Among 14 palladium-doped crystals, we seek one whose substitution energy equals 10.92 eV within 0.40 eV. The substitution energy is computed with PBEsol in the unnamed code, for a single candidate per run. Earlier calculations already give the distance to the site's neighbours for every candidate. These values are collected in the following table.

```
candidate    crystal structure                      defect  mean distance to neighbours (Å)
NbN                    WC type  Pd-doped, cell of 36 atoms                            2.372
AgPt3               Cu3Au type  Pd-doped, cell of 32 atoms                            2.784
CuSbS2                    Pnma  Pd-doped, cell of 32 atoms                            2.370
IrO2                  P4_2/mnm  Pd-doped, cell of 24 atoms                            2.023
V3Cu2                   I4/mmm  Pd-doped, cell of 25 atoms                            2.721
TiAu                    P4/nmm  Pd-doped, cell of 32 atoms                            2.946
Sr2AlGa3Au4               C222  Pd-doped, cell of 30 atoms                            2.519
CoCuSi2                 Pmc2_1  Pd-doped, cell of 32 atoms                            2.431
HfTiO4                   I-4m2  Pd-doped, cell of 30 atoms                            2.008
Ru                         fcc  Pd-doped, cell of 27 atoms                            2.700
Si3N4                   P6_3/m  Pd-doped, cell of 42 atoms                            1.985
Ta2O5                     Cmmm  Pd-doped, cell of 28 atoms                            1.961
TiPt3                 P6_3/mmc  Pd-doped, cell of 32 atoms                            2.754
SmCu4Ag                  F-43m  Pd-doped, cell of 24 atoms                            2.955
```

Earlier results for palladium-doped crystals show that those with a larger distance to the site's neighbours mostly have a lower substitution energy. This guides the choice of the next candidate.

We start with Pd-doped TiPt3 and obtain a substitution energy of 0.14 eV.

We are below the target and go to a smaller distance to the site's neighbours: the calculation for Pd-doped Ta2O5, with a distance to the site's neighbours of 1.961 Å, yields 10.92 eV.

This crystal is therefore the one we were looking for, and the search ends after two runs.